This search targets a net spin moment per atom of 0.624 μB, within 0.030 μB, among 14 crystals that contain copper. Each candidate is calculated separately with r2SCAN+rVV10 in the unnamed code.

The candidates and their mean nearest-neighbour distance, as obtained in earlier calculations, are:

| candidate | structure | mean nearest-neighbour distance (Å) |
|---|---|---|
| Cu2ReCl6 | R-3 | 2.2401 |
| CuPb2TeO6 | I4/m | 2.0821 |
| Sr4MnCuO6 | C2/m | 2.1125 |
| CrCuBr4 | P2/m | 2.5403 |
| SrCuO2 | Cmcm | 2.0954 |
| BaSrCu6O8 | Immm | 2.0144 |
| CoCu | CsCl type | 2.4278 |
| KMnCuCl6 | P312 | 2.4659 |
| MgCd3Cu2O6 | P31m | 1.9962 |
| Sr3Fe2CuO6 | P4/mmm | 2.1225 |
| Fe7Cu | Fm-3m | 2.5591 |
| MnCdCu4Sn2S8 | Amm2 | 2.3327 |
| MnCu2SnS4 | I-42m | 2.3234 |
| K2CuCl4 | P4/mmm | 2.5341 |

Prior data on crystals that contain copper link a larger mean nearest-neighbour distance with a larger net spin moment per atom in most cases. This relation directs the search.

The search begins with MgCd3Cu2O6. Its calculated net spin moment per atom is 0.167 μB. The result falls short of the target. We turn to Sr3Fe2CuO6, whose mean nearest-neighbour distance is larger at 2.1225 Å, and obtain 0.638 μB. After two runs, this crystal is identified as the one sought.